The search concerns Ga2In3P5 (I-4m2): which share of In replaced by Al gives a lattice parameter c of 28.123 Å, within 0.060 Å? It is carried out with GFN1-xTB in tblite. The available settings are limited to 0, 33.3, 66.7 and 100 %.

The search begins at 0 %, which gives 29.104 Å.

The result from the first run, made at one end of the settings, is too high. The search is thus confined to one side, and 33.3 % follows. The value obtained is 28.473 Å.

The last two runs, joined by a straight line, point to about 52 %. At 66.7 %, the nearest available, 28.136 Å is obtained.

This is close enough to the target. The search was completed in three runs.